Question: at which biaxial strain in the (10-10) plane does the band gap of Al3Sb2As (P3m1) reach 0.62 eV, within 0.01 eV? Calculations with revTPSS in VASP 6.6.1 are used to answer it. Only the following settings can be checked: -3, -2, -1 and 0 %.

A first calculation at -3 % returns 0.44 eV. The first run used the setting at one end of the range, and its value came out too low. Only settings on one side remain, so -1 % is next. It gives 0.58 eV.

A straight line through the last two runs reaches the target at about -0.4 %. The nearest available setting is 0 %, which gives 0.62 eV. This lies within tolerance of the target of 0.62 eV, and the search ends after three runs.